**Notes on strain along [100] under uniaxial stress and the target volume per atom of HfO2 (Pca2_1)**

Goal for HfO2 (Pca2_1): find the strain along [100] under uniaxial stress that gives a volume per atom of 11.022 Å³, to within 0.007 Å³. Runs are done in VASP at the PBEsol level. Calculations are limited to 0, +0.8, +1.6 and +2.4 %.

The first setting tried is 0 %, which gives 10.885 Å³. So far the value is too low. Known from physics: stretching a crystal usually gives it more volume. Next run uses +1.6 % and gives 10.970 Å³. On a linear estimate the target lies at about +2.58 %. The closest setting that can be run is +2.4 %: 11.017 Å³. Close enough to 11.022 Å³. Stopped after three runs.